### Matching a target formation energy within a set of crystals of space group I4cm

The task: find, among 15 crystals of space group I4cm, one with a formation energy of -1.59 eV/atom, to within 0.04 eV/atom. Each candidate is calculated separately with PBE+U in VASP.

We already have the mean atomic mass for all candidates. They are listed here.

```
candidate   mean atomic mass (u)
VZn2P2O9                   27.69
CaCo2B2O6                  25.05
Mg2VP2O9                   21.82
VCo2P2O9                   26.77
MnHg2As2O9                 53.57
Co3P2O9                    27.34
VZn2As2O9                  33.97
MnZn2P2O9                  27.97
FeCo2As2O9                 33.40
SrAl2Fe2O6                 31.75
Mn2FeAs2O9                 32.83
Mg2VAs2O9                  28.10
MnZn2As2O9                 34.25
Mg2MnAs2O9                 28.38
VNi2P2O9                   26.73
```

We use a trend from earlier results. In crystals of space group I4cm, the formation energy is mostly higher when the mean atomic mass is higher.

The search begins with Mg2MnAs2O9, which gives -2.06 eV/atom. Since the result is too low, we choose a crystal with a higher mean atomic mass. This is MnZn2As2O9, at 34.25 u. Its result is -1.62 eV/atom. So the search ends with this crystal, close enough to -1.59 eV/atom.